A crystal of specified minimum direct gap from crystals that contain gallium

Among 9 crystals that contain gallium, one with a minimum direct gap of 2.58 eV, within 0.09 eV, is sought. Candidates are calculated one at a time with LDA in CP2K. All calculations use structures relaxed earlier with r2SCAN+rVV10. Each candidate's mean atomic mass is known beforehand and listed below.

| candidate | mean atomic mass (u) |
|---|---|
| GaB2As2P (Amm2) | 45 |
| GaBN2 (Aem2) | 27 |
| GaB2PN2 (Amm2) | 25 |
| GaBN2 (Pmm2) | 27 |
| GaIn2N3 (Cmcm) | 57 |
| Ga2Ge2O5 (P-3m1) | 41 |
| GaB2N3 (Cmcm) | 22 |
| GaBN2 (C2/m) | 27 |
| GaBN2 (P-62m) | 27 |

Among crystals that contain gallium, those with a higher mean atomic mass have mostly had a smaller minimum direct gap in earlier results, and the choice of candidates follows this.

The search starts with GaBN2 (P-62m), whose minimum direct gap comes out as 2.22 eV. Too low. Next is GaB2N3, whose mean atomic mass is lower at 22 u, giving 2.56 eV. The value falls inside the tolerance, so the search stops with this crystal.